The band gap of 11 crystals that contain tin is to be calculated with PBE in VASP, one candidate at a time, until one meets 0.638 eV within 0.050 eV.

The candidates and their mean nearest-neighbour distances, known from earlier calculations, are listed below.

```
candidate             mean nearest-neighbour distance (Å)
AgSn2 (I4/mmm)                                      3.077
MgTiGeSnO6 (R3)                                     2.005
SnO2 (P4_2/mnm)                                     2.092
CuHg2Sn (Heusler)                                   3.073
VCoSn (half-Heusler)                                2.514
Sn3Pb3TeSe2S3 (Cm)                                  2.898
SnPb3 (P-4m2)                                       3.000
ZrHfSn2O8 (Cmm2)                                    2.093
CsSnI2Cl (P4/mmm)                                   3.230
MgSn3Pb2S6 (P4/mmm)                                 2.764
SiGe2SnPb8 (I4/mmm)                                 3.101
```

For crystals that contain tin, earlier results indicate that the band gap is mostly smaller where the mean nearest-neighbour distance is larger, and the search made use of this.

The first candidate is SnPb3, whose band gap comes out as 0.000 eV.

The value falls short of the target, so the next candidate has a smaller mean nearest-neighbour distance. This is VCoSn, with 2.514 Å, and it gives 0.635 eV.

The search thus ends with this crystal as the one that was sought.